Target: an in-plane stress of 4.621 GPa for MnFe2Co (P2/m), within 0.500 GPa, reached by adjusting the biaxial strain in the (001) plane. Method: MEAM, in LAMMPS 22 Jul 2025. Within this protocol, a run can be made at each of -2, -1, +1 and +2 %, and at no setting outside this list.

Starting at −2 %, the result is −6.635 GPa. The present result is too low, and more stretching needs more tensile stress. This points to −1 % as the next setting. There the value comes out at −3.228 GPa. The last two runs, joined by a straight line, point to roughly +1.3 %. The closest setting that can be used is +1 %, and it yields 2.972 GPa. From the last two results a linear estimate of +1.5 % follows. The nearest available setting to this is +2 %, which gives 5.686 GPa. The target of 4.621 GPa lies between the results for +1 % and +2 %, which are neighbouring settings, but neither result is within the tolerance. The closest is +2 %, with 5.686 GPa. A straight line between the two results reaches the target at about +1.6 %.